We searched 12 crystals that contain cadmium for one with a minimum direct gap of 2.420 eV, within 0.100 eV. Each candidate was calculated in turn with PBEsol in VASP. We list below the volume per atom of each candidate. The values come from earlier calculations.

```
candidate    structure  volume per atom (Å³)
Be3Cd3SeS5          Cm                 19.66
Cd6TeSe3S2          Pm                 27.95
Li2ZnCdP2          R3m                 16.82
Mg3CdO4           P3m1                 12.93
Cd3HgTe4         P-43m                 34.31
Cd7Se6S           Imm2                 27.72
ZnCdSi2Se6          R3                 21.63
Li2CdSiSe4         I-4                 23.89
Cs2CdS2O6         R-3m                 17.41
Mg3ZnCd4Te8      I-4m2                 33.06
MgCdS2O8          Amm2                 11.82
Mg2ZnCdO4         Amm2                 13.48
```

We guided the choice by a trend seen in earlier results for crystals that contain cadmium. Those with a larger volume per atom mostly show a smaller minimum direct gap.

For Mg3ZnCd4Te8, the first candidate, the minimum direct gap is 1.184 eV. To raise the result, we chose Li2CdSiSe4, whose volume per atom is smaller (23.89 Å³). This gives 2.463 eV. The result is within the tolerance, so the search ends with this crystal after two runs.